The aim is the biaxial strain in the (001) plane giving CsCdF3 (cubic perovskite) a volume per atom of 17.633 Å³, within 0.050 Å³, found by PBEsol calculations in VASP. Values exist only at -2, -1, 0, +1 and +2 %, with no intermediate settings.

At 0 % the result is 17.876 Å³.
The value so far is too high. Since stretching a crystal usually gives it more volume, the next run uses -1 %, which gives 17.642 Å³.
This meets the target within the tolerance and concludes the search.